## Which biaxial strain in the (001) plane gives the wanted density for TaNbN2 (Imm2)

To find the biaxial strain in the (001) plane that gives TaNbN2 (Imm2) a density of 10.983 g/cm³ (within 0.050 g/cm³), I ran UPET with PET-MAD-S 1.6 at several settings. We can only run it at -3, -1.5, 0, +1.5 and +3 %.

I began with a run at 0 %. It came out at 11.549 g/cm³. So far the value is too high. Since stretching a crystal usually lowers its density, the next setting should be +3 %. It gives 11.016 g/cm³. This lies within the tolerance of the target. The search took two runs.